**Matching a target change in volume per atom within bismuth-doped crystals**

We screened 12 bismuth-doped crystals for a change in volume per atom of 4.724 %, within 0.200 %, by calculating one candidate at a time with MACE-MPA-0 in MACE. Values of the distance to the site's neighbours from earlier calculations were available for all candidates and are given below.

```
candidate	crystal structure	defect	mean distance to neighbours (Å)
Zn2SeS	P-4m2	Bi-doped, −0.8% biaxial strain in the (001) plane, cell of 32 atoms	2.60
TiSi	Pnma	Bi-doped, cell of 32 atoms	2.74
SnGeSiC	R3m	Bi-doped, cell of 28 atoms	2.45
Mg2InSbN4	Pmn2_1	Bi-doped, cell of 32 atoms	2.35
IrRuO4	P-42_1m	Bi-doped, cell of 24 atoms	2.20
Si3SnC4	P-43m	Bi-doped, cell of 64 atoms	2.20
Ba2ZrO4	I4/mmm	Bi-doped, cell of 35 atoms	2.24
MnAl2O4	spinel	Bi-doped, cell of 56 atoms	2.18
SiN2	Pa-3	Bi-doped, cell of 48 atoms	2.17
CdHg3Te2Se2	Cmm2	Bi-doped, cell of 32 atoms	2.86
SnC	P6_3mc	Bi-doped, cell of 32 atoms	2.32
Cd5Hg2Te6Se	Imm2	Bi-doped, cell of 28 atoms	2.87
```

Earlier results for bismuth-doped crystals showed that those with a larger distance to the site's neighbours mostly had a smaller change in volume per atom. This trend guided the choice of candidates. The search started with Bi-doped SnC and obtained 1.518 %. Since the value fell short of the target, the next candidate was chosen with a smaller distance to the site's neighbours. The calculation for Bi-doped SiN2 (2.17 Å) yielded 4.573 %. This value fell within the tolerance, so the crystal was accepted and the search was concluded.